At which strain along [100] under uniaxial stress does SrZn2N2 (P2/m) have a uniaxial stress of -1.648 GPa, within 0.200 GPa? The calculations below, done with PBEsol in GPAW, answer this. Settings other than -1.6, -0.8, +0.8 and +1.6 % cannot be run.

Run one, at +0.8 %: 0.757 GPa. The value so far is too high. Since more stretching needs more tensile stress, the next run was -0.8 %, which gave -0.763 GPa. From a straight line through the last two points, the target falls at about -1.73 %. At -1.6 %, the nearest setting, the result is -1.549 GPa. That is within the tolerance of the target, so the search ends here.

The runs above, in the order they were done:

```
strain (%)  uniaxial stress (GPa)
0.8                         0.757
-0.8                       -0.763
-1.6                       -1.549
```